The aim is the strain along [0001] under uniaxial stress at which NaCNO (R3m) has a volume per atom of 14.838 Å³ (tolerance 0.004 Å³). Runs were done with PET-OMat-S in UPET 0.3.1. The setting can only take the values 0, +0.8, +1.6 and +2.4 %.

A first run at 0 % yields 14.826 Å³. Current result: too low. Stretching a crystal usually gives it more volume, so the correction points one way, and +0.8 % is the next run. It gives 14.838 Å³. The target was 14.838 Å³, and this result is within the tolerance, which ends the search.